**The minimum direct gap of crystals that contain sulfur and the choice of one crystal to match a target**

Out of 10 crystals that contain sulfur, the aim was to find one with a minimum direct gap of 4.7 eV, allowing 0.1 eV. Candidates were calculated one after another with PBE+D3(BJ) in VASP. The mean atomic mass of each candidate was already known and was listed in the table below.

```
candidate          mean atomic mass (u)
ZrHf2Ti2S10 (C2)                  57.64
Sn3Se2S4 (P3m1)                   71.37
SF4 (P2_12_12_1)                  21.61
AgSO3 (P2_1/m)                    37.59
Ga8Se5S3 (Pm)                     65.55
PSeS (C2/m)                       47.34
Mg3Zn2S5 (I4/mmm)                 36.40
ZrS2 (CdI2 type)                  51.78
ZrSn2S6 (P-3m1)                   57.89
ZrHf3Se2S6 (Pm)                   81.42
```

Among crystals that contain sulfur, earlier results showed that the minimum direct gap was mostly smaller where the mean atomic mass was higher. The search followed this trend.

Starting with AgSO3, we found a minimum direct gap of 1.5 eV. The value lay below the target, so the search moved to a lower mean atomic mass. For SF4, with 21.61 u, the calculation gave 4.6 eV. The result was within the tolerance of the target, which identified this crystal as the one sought.